To find a crystal among 16 crystals that contain gallium with a minimum direct gap of 1.53 eV, within 0.05 eV, the candidates were calculated one by one with PBE+D3, using VASP 6.6.1. Relaxation of the crystal structures had been carried out beforehand with PBE+D3(BJ).

The mean atomic mass of each candidate was already known and is listed in the following table.

```
candidate    structure  mean atomic mass (u)
GaTlSeS           P3m1                  96.3
Ga8Se7S             Cm                  71.4
Ga2TeSe            R3m                  86.5
Ga4SeS3           P3m1                  56.8
Ga6Se5S             Cm                  70.4
Ga2In2TeSe3       P3m1                  91.7
Ga4TeSe2S         P3m1                  74.6
GaInSeS           P3m1                  73.9
GaInS2           P-6m2                  62.2
Ga2TeSe          P-3m1                  86.5
GaS             P6_3mc                  50.9
GaInS2          P6_3mc                  62.2
GaSe             P-6m2                  74.3
GaInS2             R3m                  62.2
Li3AlGa2S6          C2                  31.6
GaTe              C2/m                  98.7
```

For crystals that contain gallium, a higher mean atomic mass had mostly coincided with a smaller minimum direct gap in earlier results, so candidates were selected with this in mind.

The first candidate was Li3AlGa2S6, whose minimum direct gap came out as 1.69 eV. The value exceeded the target, and GaS, whose mean atomic mass of 50.9 u was higher, was calculated next. It gave 1.56 eV. This crystal met the target within the tolerance, which concluded the search after two runs.